## Strain along [0001] under uniaxial stress as a control on the mean nearest-neighbour distance of Nb2WCN2 (P3m1)

The aim here is to find the strain along [0001] under uniaxial stress at which Nb2WCN2 (P3m1) attains a mean nearest-neighbour distance of 2.2032 Å, to within 0.0009 Å. The mean nearest-neighbour distance is computed with PBE in SIESTA 5.4.2. It should be kept in mind that the calculations were restricted to -1.6, -0.8, 0, +0.8 and +1.6 %.

At 0 %, the initial run returns 2.2080 Å. The current value is too high, and the physics offers a clear guide here: stretching a crystal usually moves its atoms apart. Following this, the search turns to -1.6 %, where the value is 2.1996 Å. A straight line through the last two runs reaches the target at about -0.91 %. The nearest available setting is -0.8 %, which gives 2.2038 Å. With the result now inside the tolerance, the search ends. It required three runs in all.

All runs mentioned in this section appear in the table below, listed chronologically.

```
strain (%)	mean nearest-neighbour distance (Å)
0	2.2080
-1.6	2.1996
-0.8	2.2038
```